## Tuning Si (P6_3/mmc) to a wanted minimum direct gap by varying the pressure

To find the pressure that brings the minimum direct gap of Si (P6_3/mmc) to 1.88 eV (within 0.02 eV), I ran a series of HSE06@PBE calculations with GPAW 26.7.0. Before these calculations, the structures had been relaxed with a different method, PBEsol. Only the following settings are available for the runs: 0, 2, 4 and 8 GPa.

At 0 GPa the result is 1.69 eV. Since the opening run sat at an extreme of the available settings and fell short, there is only one direction left to go. The next choice is therefore 4 GPa, which gives 1.82 eV.

Right direction, not far enough yet. The run at 8 GPa gives 1.92 eV. Between 4 GPa and 8 GPa the result passes through 1.88 eV, yet both land outside the tolerance. There is no setting in between to try. Of the two, 8 GPa comes closer, giving 1.92 eV. Interpolating linearly, the target would be reached at roughly 6.4 GPa.